Crystals that contain titanium: screening by formation energy

Using LAK in VASP, candidates from 9 crystals that contain titanium are calculated one after the other until one has a formation energy within 0.09 eV/atom of -2.52 eV/atom. Previous calculations give these mean nearest-neighbour distances for the candidates.

<table>
<tr><th>candidate</th><th>structure</th><th>mean nearest-neighbour distance (Å)</th></tr>
<tr><td>TiGeO4</td><td>F-43m</td><td>1.77</td></tr>
<tr><td>TiTaSi4</td><td>Amm2</td><td>2.51</td></tr>
<tr><td>Ca2TiPbO6</td><td>Fm-3m</td><td>2.15</td></tr>
<tr><td>TiAl3</td><td>I4/mmm</td><td>2.72</td></tr>
<tr><td>HfTiPb2O6</td><td>P4mm</td><td>2.06</td></tr>
<tr><td>TiAl3N4</td><td>P-43m</td><td>1.92</td></tr>
<tr><td>ZrTiSnPb3O9</td><td>Cm</td><td>2.09</td></tr>
<tr><td>ZrTiSi2</td><td>Cmmm</td><td>2.64</td></tr>
<tr><td>Sr2TiPbO6</td><td>Fm-3m</td><td>2.17</td></tr>
</table>

Earlier results for crystals that contain titanium show that those with a larger mean nearest-neighbour distance mostly have a higher formation energy. This guides the choice among the candidates.

A first calculation on TiAl3N4 returns -1.37 eV/atom. Above target, so the next pick is TiGeO4, whose mean nearest-neighbour distance, 1.77 Å, is smaller. Result: -2.49 eV/atom. That matches the target within tolerance, and the search ends with this crystal.